Calculations with PBEsol, performed in Quantum ESPRESSO, are used to determine the pressure at which SrTiO3 (P4mm) attains a lattice parameter c of 3.9074 Å, within 0.0060 Å. Results may be obtained at 0, 5, 10, 15 and 20 GPa, but not at intermediate or other settings.

The first run, at 15 GPa, gives 3.8038 Å. At this stage the result was too low. It is known that pressure usually shortens the lattice parameters. Accordingly, the search moved to 5 GPa, where the calculated value was 3.8596 Å. A straight line through the last two runs reaches the target at about −3.6 GPa. The nearest available setting, 0 GPa, gives 3.9052 Å. As this is within the tolerance of the target value, no further runs were made. The search required three runs.